Searching crystals of space group Pm that contain phosphorus for a target Young's modulus

The aim is to find, among 15 crystals of space group Pm that contain phosphorus, one with a Young's modulus of 56.6 GPa, within 6.0 GPa. Candidates are calculated one by one with PET-OMat-S in UPET. Earlier calculations give the volume per atom of each candidate:

| candidate | volume per atom (Å³) |
|---|---|
| In3AsP2 | 27.48 |
| AlGaIn8As8P2 | 27.79 |
| GaIn2SbAsP | 28.76 |
| Al8As5P3 | 22.50 |
| In2B2AsP3 | 18.60 |
| Al4In4P3N5 | 16.65 |
| Al3InAs2P2 | 23.45 |
| ScCo3Rh3P4 | 12.84 |
| Al4AsP3 | 21.50 |
| Ta2VMoP4 | 15.19 |
| MnNiB2P2 | 10.69 |
| Al5GaSb4AsP | 27.26 |
| FeMoBiP | 17.03 |
| Ta2NbMoP4 | 15.94 |
| Co2Sb2PS | 16.98 |

Within crystals of space group Pm that contain phosphorus, earlier results indicate that the Young's modulus is mostly lower where the volume per atom is larger. This guides which candidate comes next. First calculated is Al4AsP3: 112.9 GPa. Above the target. Next is Al5GaSb4AsP, whose volume per atom is larger at 27.26 Å³, giving 79.7 GPa. Too high, so the search moves to a larger volume per atom and takes GaIn2SbAsP (28.76 Å³), which yields 59.4 GPa. The search ends here. This crystal meets the target of 56.6 GPa.